The in-plane Young's modulus of 9 sheets that contain zirconium is calculated one candidate at a time, with PBEsol in GPAW, until one reaches 46.17 N/m within 2.00 N/m.

Earlier calculations give the mean nearest-neighbour distance for each candidate, as follows.

```
candidate	mean nearest-neighbour distance (Å)
ZrS3	2.3380
Zr2HfSe6	2.6611
ZrSnS4	2.5451
ZrS2	2.5472
ZrSe2	2.6729
ZrSeS	2.5870
ZrPtSe4	2.5618
ZrTe2	2.8953
ZrO2	2.1010
```

For sheets that contain zirconium, earlier results link a larger mean nearest-neighbour distance to a lower in-plane Young's modulus in most cases. The choice follows this rule. ZrSeS is calculated first and gives 69.94 N/m. This is too high, so the next candidate has a larger mean nearest-neighbour distance: ZrSe2, with 2.6729 Å. It gives 64.71 N/m. The value lies above the target, so ZrTe2 is chosen for its larger mean nearest-neighbour distance, 2.8953 Å. It yields 39.50 N/m. The search found no match. By the results and the search rule, the wanted crystal should have a mean nearest-neighbour distance from 2.6729 Å to 2.8953 Å, and no untried candidate lies in that range. The closest result was 39.50 N/m, for ZrTe2.